Matching a required maximum atomic spin moment within a set of crystals of two elements

Which of 9 crystals of two elements has a maximum atomic spin moment of 0.70 μB, within 0.09 μB? This was determined by calculating the maximum atomic spin moment of one candidate at a time in SIESTA with vdW-DF-cx. Geometries were taken from a previous relaxation with PBE.

Earlier calculations provide density of states near the Fermi level for all candidates, as summarised below.

```
candidate           DOS within 0.2 eV of the Fermi level (states/eV per atom)
MnNi3 (Cu3Au type)                                                        1.1
CoRu2 (CdI2 type)                                                         1.5
FeNi (P2/m)                                                               0.8
V2O3 (R-3c)                                                               1.0
Ni2Pd (P-3m1)                                                             1.8
MnPd3 (Cu3Au type)                                                        1.0
Co3Cu2 (Immm)                                                             1.1
Fe3Pt (Cu3Au type)                                                        1.1
NiPt (WC type)                                                            1.8
```

Previous results on crystals of two elements were used as a guide. For these, a higher density of states near the Fermi level has mostly been accompanied by a smaller maximum atomic spin moment.

1. For Co3Cu2, taken as the first candidate, 1.59 μB is obtained.
2. To bring the result down, CoRu2 was tried, having a higher density of states near the Fermi level of 1.5 states/eV per atom. It gives 1.04 μB.
3. The value is too high. A candidate with a higher density of states near the Fermi level, Ni2Pd at 1.8 states/eV per atom, was calculated next and yields 0.73 μB.

This is therefore the crystal that was being looked for, with the target of 0.70 μB met within tolerance.